Candidates: 15 crystals that contain selenium. Wanted: a band gap of 5.3 eV, tolerance 0.1 eV. The band gap is computed candidate by candidate with HSE06 in VASP 6.6.1. Relaxation of the structures preceded these runs and used PBE.

Candidates and their known mean atomic mass:

```
candidate    structure  mean atomic mass (u)
ZnIn2Se4         I-42m                 87.27
CdSnSeS         P4/mmm                 85.54
Pb4TeSe3         Pm-3m                149.16
ZnCd3Se2S2        P3m1                 78.08
CdHg2Te2Se       I-4m2                141.29
ZnCr2Se4        spinel                 69.32
Mg4TeSe3           R3m                 57.72
Sc3BiTe4Se2         Pm                101.22
ZnCdSe2          P-4m2                 83.93
HgCdSe2          P-4m2                117.74
Sn5Te3SeS         I4mm                108.74
Na2SeO4           Fddd                 26.99
Y2MnSe4         spinel                 78.38
CdHg3Se2S2        P3m1                117.03
ScGeSbSe4         Cmme                 79.32
```

The search relies on earlier results for crystals that contain selenium. In these, the band gap is mostly smaller where the mean atomic mass is higher.

The search starts with CdSnSeS, which gives 0.0 eV. Too low. So the next pick has a lower mean atomic mass. Na2SeO4, with 26.99 u, gives 5.3 eV. This crystal fits. The search is complete after two runs.